The volume per atom of AlCu (C2/m) depends on the strain along [100] under uniaxial stress, and PBEsol runs in GPAW are used to find where it reaches 13.823 Å³, within 0.009 Å³. The workflow accepts -0.8, 0, +0.8 and +1.6 % as settings and no others.

At 0 %, the first run yields 13.717 Å³. The current value is too low. Since stretching a crystal usually gives it more volume, the next run uses +0.8 %, which gives 13.773 Å³. A straight line through the last two runs reaches the target at about +1.51 %. The nearest available setting is +1.6 %, which gives 13.829 Å³. With this result inside the tolerance, the workflow finishes after three runs.